### TbAs (rock salt): biaxial strain in the (001) plane required for a target volume per atom

The volume per atom of TbAs (rock salt) is to be brought to 22.896 Å³ (tolerance 0.050 Å³) by varying the biaxial strain in the (001) plane. Each run uses PBEsol in VASP 6.6.1. Settings that can be run are limited to -2.25, -1.5, -0.75 and 0 %.

Starting at 0 %, the result is 23.872 Å³. The value is too high. Stretching a crystal usually gives it more volume, so the search moves to -1.5 %, which gives 23.204 Å³.

From a linear estimate through the last two points, the target lies at about -2.19 %. The nearest setting available is -2.25 %, which gives 22.880 Å³. The target was 22.896 Å³, and this result is within tolerance. Done.